We want the biaxial strain in the (001) plane at which the strain normal to the plane of CoPdSbAs (Pmm2) comes to -1.4 %, give or take 0.3 %, and we are finding it with PBEsol in SIESTA 5.4.2. We can carry out the calculations at -2.4, -1.2, +1.2 and +2.4 %, and at no other settings.

First up is the run at -2.4 %, which gives 3.2 %. So far the result is too high. Since a crystal that is stretched in a plane usually gets thinner across it, we moved to +1.2 % next, and that gave -1.5 %. This meets the target of -1.4 % within the tolerance, and the search is finished. By interpolation between the runs, exactly -1.4 % lies at about +1.12 %.